### Which of the crystals of space group Fm-3m that contain oxygen has the wanted lattice parameter a?

The task is to find which of 15 crystals of space group Fm-3m that contain oxygen has a lattice parameter a of 8.5539 Å, within 0.0300 Å. The lattice parameter a is calculated one candidate at a time with SevenNet-l3i5 in SevenNet. The mean atomic mass of every candidate was known beforehand. Here it is:

| candidate | mean atomic mass (u) |
|---|---|
| ZnRePb2O6 | 76 |
| TiMoPb2O6 | 65 |
| LaLuAl2O6 | 46 |
| Ba2LiReO6 | 56 |
| Sr2MnFeO6 | 38 |
| Ba2YTaO6 | 64 |
| NaLaSn2O6 | 50 |
| ZrSnPb2O6 | 72 |
| In6PtGe2O9 | 65 |
| Na2TaNbO6 | 42 |
| Sr2ZrTiO6 | 41 |
| GeAsO3 | 39 |
| TaSn2BiO6 | 72 |
| FePb2TeO6 | 69 |
| YNbCd2O6 | 50 |

A helpful pattern from earlier work on crystals of space group Fm-3m that contain oxygen is that those with a higher mean atomic mass mostly have a larger lattice parameter a. We can use that to decide which candidate to try.

1. Starting with NaLaSn2O6, the calculated lattice parameter a is 8.1441 Å.
2. That is too low, so the next candidate should have a higher mean atomic mass: Ba2LiReO6, with a mean atomic mass of 56 u. It gives 8.2347 Å.
3. This is less than the target, which points toward a higher mean atomic mass. Ba2YTaO6, with 64 u, gives 8.5432 Å.

This is close enough to the target of 8.5539 Å, so the search ends here, after three runs.